### Step by step: reaching a chosen mean nearest-neighbour distance in SrCd (CsCl type) by changing the shear strain between [001] and [110]

Our question is simple to state: what shear strain between [001] and [110] brings the mean nearest-neighbour distance of SrCd (CsCl type) to 3.467 Å, to within 0.003 Å? Calculations with RPBE in SIESTA 5.4.2 will tell us. Runs are available at 0, +1.12, +2.25 and +3.38 % and at no other settings.

Starting at +1.12 %, the calculation returns 3.484 Å. That is too high. With one run we cannot yet tell which way to go, so we try +3.38 % next and get 3.447 Å. From a linear estimate through the last two runs we get about +2.2 %, so we run at the nearest available setting, +2.25 %. It gives 3.466 Å. That result is close enough to 3.467 Å, and we can stop.